This section searches 11 sheets that contain cadmium for an ionisation energy of 9.053 eV, with a tolerance of 0.080 eV. The ionisation energy of each candidate is computed in turn with VASP 6.6.1 at the HSE06 level. Before the calculations, the structures were relaxed using PBE.

Values of the band gap from earlier calculations are available for the candidates and are summarised below.

| candidate | band gap (eV) |
|---|---|
| MgZnCd2Cl8 | 5.569 |
| SrCdBr4 | 4.402 |
| ZnCdI4 | 3.223 |
| CdSnBr6 | 3.058 |
| MgCdI4 | 3.299 |
| CdO | 1.102 |
| CdBr2 | 4.460 |
| CdI2 | 3.482 |
| CdCl2 | 5.334 |
| Sr3CaCd4Br16 | 4.449 |
| CaCdCl4 | 5.500 |

Among sheets that contain cadmium, a larger band gap has mostly gone together with a higher ionisation energy in earlier results, and the choice was made accordingly.

The first candidate is CdBr2, with an ionisation energy of 8.148 eV.

The value is under the target. Next is CaCdCl4, whose band gap is larger, at 5.500 eV. The result is 9.008 eV.

This crystal is therefore the one that was looked for.